This search goes through 15 crystals that contain potassium looking for a density of 3.242 g/cm³ (tolerance 0.100 g/cm³). Each candidate is calculated on its own, using PET-MAD-S 1.6 in UPET 0.3.1.

The candidates with their known mean atomic mass:

| candidate | mean atomic mass (u) |
|---|---|
| KTlPb2I6 (P4/mmm) | 141.9 |
| K2NaBiF6 (P4/mmm) | 42.4 |
| CsKSe3 (Cmc2_1) | 81.8 |
| RbK2BiCl6 (Fm-3m) | 58.5 |
| KNaPdH4 (I-4m2) | 24.6 |
| K2TaCl6 (Fm-3m) | 52.4 |
| KLiPdBr4 (Pmmm) | 67.4 |
| KI (CsCl type) | 83.0 |
| KCdSb (P4/nmm) | 91.1 |
| RbK5S6 (Amm2) | 39.4 |
| CsK3Se6 (Cm) | 72.4 |
| K2SnPbH6 (P4/mmm) | 41.0 |
| K4CdSb2 (R-3m) | 73.2 |
| KNa3Ga6 (I4mm) | 52.6 |
| K4BrCl3 (Pm-3m) | 42.8 |

Earlier work on crystals that contain potassium suggests a rule of thumb: where the mean atomic mass is higher, the density is mostly higher too. We follow it here.

Run 1 is K4BrCl3, and the density comes out as 2.195 g/cm³. Too low, so we chose CsKSe3, with a higher mean atomic mass of 81.8 u. It gives 3.886 g/cm³. Drawing a straight line through the two latest points suggests a mean atomic mass near 66.9 u. So next is KLiPdBr4 (67.4 u): 3.774 g/cm³. Since the value exceeds the target, the next candidate is K2TaCl6, whose mean atomic mass is lower at 52.4 u. Its result is 3.233 g/cm³. This one fits 3.242 g/cm³ within the tolerance, so the search ends here after four runs.